Among 9 single layers, one is sought whose ionisation energy lies within 0.050 eV of 5.143 eV. Candidates are calculated one after the other, using LDA in PySCF 2.15.1. The geometries used here come from an earlier relaxation with PBE+D3(BJ).

For each candidate, the band gap is known from earlier calculations. The values follow.

| candidate | band gap (eV) |
|---|---|
| BiSbTeSe2 | 0.821 |
| As2Se3 | 0.714 |
| InS | 1.665 |
| Bi2Te3 | 0.963 |
| BiSb3Te2Se4 | 0.802 |
| BiSbTe2Se | 0.729 |
| TaReS4 | 1.286 |
| PtS2 | 1.748 |
| CdI2 | 2.320 |

Earlier results for single layers show that a larger band gap mostly goes with a higher ionisation energy. This guides the choice of candidates. Bi2Te3 is calculated first. It gives 5.520 eV. This is too high. A crystal with a smaller band gap is next: As2Se3, with 0.714 eV. It gives 5.111 eV. The crystal meets the target. No further candidates are needed.